Screening silicon-doped crystals by substitution energy

Target: substitution energy of 2.87 eV, tolerance 0.10 eV, among 9 silicon-doped crystals. Substitution energy is computed per candidate, using r2SCAN in VASP. For each candidate, change in volume per atom is already known from earlier calculations:

| candidate | crystal structure | defect | change in volume (%) |
|---|---|---|---|
| Al2PN | P3m1 | Si-doped, cell of 36 atoms | 0.110 |
| NaInSe2 | R-3m | Si-doped, cell of 28 atoms | -1.670 |
| TiAl6Mo | P4/mmm | Si-doped, cell of 32 atoms | -0.609 |
| Rb3As | P6_3/mmc | Si-doped, cell of 24 atoms | 1.879 |
| Al2GaInN4 | P-42m | Si-doped, cell of 32 atoms | 0.197 |
| AlGaCu2O4 | P-3m1 | Si-doped, cell of 32 atoms | -0.942 |
| Hf2Ti2CN3 | P4/mmm | Si-doped, cell of 32 atoms | 3.364 |
| AlGa2InP4 | P-42m | Si-doped, cell of 32 atoms | -0.569 |
| Al4GaP5 | Imm2 | Si-doped, cell of 30 atoms | -1.195 |

The choice follows a trend seen before in silicon-doped crystals. A larger change in volume per atom there mostly means a higher substitution energy.

First candidate: Si-doped TiAl6Mo. Substitution energy: 0.10 eV. This lies below the target. A crystal with a larger change in volume per atom is tried next: Si-doped Rb3As, at 1.879 %. The result is 2.90 eV. This crystal meets the target within tolerance. The search stops here.